This example shows how to search for the biaxial strain in the (0001) plane that brings the volume per atom of BP (P6_3/mmc) to 17.256 Å³, within 0.050 Å³. Each run is a GFN1-xTB calculation in tblite 0.8.0. We are limited to a fixed set of settings here, namely -1.5, -0.75, 0, +0.75 and +1.5 %, so no other values can be chosen.

We begin at 0 %, which gives 16.984 Å³. With the value currently too low, we can use the fact that stretching a crystal usually gives it more volume. This points us to +1.5 %, which gives 17.492 Å³. A linear estimate from the last two runs points to about +0.80 %. The nearest setting we can use is +0.75 %, and it gives 17.228 Å³. That falls within the tolerance, and the search is complete.